Suppose we want a crystal with a transverse speed of sound of 1.108 km/s, give or take 0.070 km/s, among 16 crystals that contain caesium. We calculate the transverse speed of sound of the candidates one by one with MACE-MPA-0, using MACE 0.3.16.

We begin with what earlier calculations tell us: the volume per atom of every candidate, shown in the table below.

```
candidate,structure,volume per atom (Å³)
CsPt2S3,R-3m,27.6
Cs2WCl6,Fm-3m,33.8
CsNa2Bi,Heusler,35.4
CsYHgS3,Cmcm,30.1
Cs2TaNbO6,Fm-3m,14.4
CsAlSO,Imma,24.4
Cs2Na2SiO4,P-1,19.4
Cs3NbO8,I-42m,20.0
CsPbBrCl2,P4/mmm,39.9
Cs2Rb2Br2O,I4/mmm,41.5
Cs2Y2S3O,Pm,27.3
Cs5AuSb2,R-3m,46.3
Cs2InAuI6,P4/mmm,43.9
Cs4CaPb3Br12,Im-3m,42.4
CsHg2,cubic Laves,38.8
Cs4MnCoS4,I222,33.2
```

Earlier results for crystals that contain caesium show that those with a larger volume per atom mostly have a lower transverse speed of sound. We used this to guide our choice of candidates. We begin the search with CsYHgS3 and obtain a transverse speed of sound of 1.838 km/s. This is too high, so we next take a crystal with a larger volume per atom: CsPbBrCl2, whose volume per atom is 39.9 Å³. It gives 1.489 km/s. That lies above the target, so we move to Cs2InAuI6, which has a larger volume per atom of 43.9 Å³. The calculation gives 1.230 km/s. Drawing a straight line through the last two results, we expect the target near a volume per atom of 45.8 Å³. The closest remaining candidate is Cs5AuSb2 (46.3 Å³), which yields 1.088 km/s. This crystal fulfils the target of 1.108 km/s. It is the one we were looking for, found after four runs.